Candidates are taken from 10 crystals that contain lithium and calculated one by one with CP2K at the PBE+D3(BJ) level, until one has a formation energy within 0.040 eV/atom of -0.983 eV/atom. The mean nearest-neighbour distance of each candidate is known from earlier calculations:

```
candidate      structure  mean nearest-neighbour distance (Å)
LiMgSn      half-Heusler                                 2.76
LiAlTe2              R3m                                 2.57
Li3SI                 R3                                 2.49
Li2CdSiSe4           I-4                                 2.39
LiAlSe2              R3m                                 2.36
LiAlS2               R3m                                 2.22
Li5AlAgSn            R3m                                 2.71
Li3PSe2S2           Fmm2                                 2.24
LiPH2O2             C2/m                                 1.54
LiSbO2              R-3m                                 2.32
```

For crystals that contain lithium, earlier results indicate that the formation energy is mostly higher where the mean nearest-neighbour distance is larger. Candidates are selected accordingly.

LiPH2O2 is calculated first. Result: -1.385 eV/atom.

Too low. Next candidate with a larger mean nearest-neighbour distance: LiAlS2 (2.22 Å), result -1.261 eV/atom.

Below target. A candidate with a larger mean nearest-neighbour distance is taken: Li2CdSiSe4, mean nearest-neighbour distance = 2.39 Å, giving -0.812 eV/atom.

A straight line through the last two results puts the target at a mean nearest-neighbour distance of about 2.33 Å. Of the candidates left, LiSbO2 comes nearest, at 2.32 Å, and it gives -1.257 eV/atom.

Since the value is below the target, LiAlSe2 is chosen for its larger mean nearest-neighbour distance (2.36 Å). Result: -0.958 eV/atom.

With -0.958 eV/atom, LiAlSe2 meets the target of -0.983 eV/atom after five runs.